Problem: which of 11 films that contain arsenic has an electron affinity of 3.940 eV, within 0.050 eV? The electron affinity is calculated with PBE in GPAW 26.7.0 with local orbitals, one candidate at a time. The geometries come from an earlier relaxation with PBEsol.

The following table lists the band gap of each candidate, known from earlier calculations.

\begin{tabular}{lrrr}
\hline
candidate & crystal structure & film & band gap (eV) \\
\hline
Al3Ga2As2P3(010) & Cm & 5.9 Å & 0.368 \\
Cd2AsI(11-20) & R3m & 6.7 Å & 1.473 \\
Ga2AsP(11-20) & R3m & 7.8 Å & 1.147 \\
CdSnAs2(110) & I-42d & 4.3 Å & 1.124 \\
In3SbAs2(11-20) & P3m1 & 4.4 Å & 1.436 \\
Ga3As2P(100) & Imm2 & 7.9 Å & 1.108 \\
Al3SbAs2(100) & Imm2 & 8.3 Å & 1.046 \\
CdGeAsP(11-20) & R3m & 8.2 Å & 0.471 \\
Al2GaAsP2(010) & Imm2 & 5.9 Å & 0.276 \\
Ga2SbAs(11-20) & R3m & 4.2 Å & 1.317 \\
GaInAsN(11-20) & P3m1 & 5.6 Å & 0.508 \\
\hline
\end{tabular}

For films that contain arsenic, earlier results indicate that the electron affinity is mostly smaller where the band gap is larger. The choice of candidates follows this trend.

For GaInAsN(11-20), the first candidate, the calculated electron affinity is 4.547 eV. Too high, so a larger band gap is chosen: Al3SbAs2(100), at 1.046 eV. Result: 3.998 eV. Fitting a straight line to the last two results gives a band gap of roughly 1.103 eV. Of those left, Ga3As2P(100) (1.108 eV) is nearest, and its value is 3.903 eV. The result is within the tolerance, so this is the crystal that was looked for.